### Target lattice parameter a for CsPbBr3 (cubic perovskite): search over share of Pb replaced by Cd

The aim is to find the share of Pb replaced by Cd at which the lattice parameter a of CsPbBr3 (cubic perovskite) reaches 5.678 Å, within 0.020 Å. This is determined by calculations with PBEsol in CP2K. Calculations are available only at the following settings: 0, 25, 50, 75 and 100 %.

Starting at 75 %, the calculation returns 5.623 Å. Too low so far. The direction cannot be inferred from a single run, so the next run is at 25 %, with a result of 5.829 Å. The linear estimate from the last two runs is about 62 %. The run is made at 50 %, the nearest available setting, and gives 5.728 Å. The search ends without a match. The settings 50 % and 75 % are adjacent, and their results bracket the target of 5.678 Å, yet both fall outside the tolerance. The closest result, 5.728 Å, belongs to 50 %. A straight line between the two results meets the target at approximately 62 %.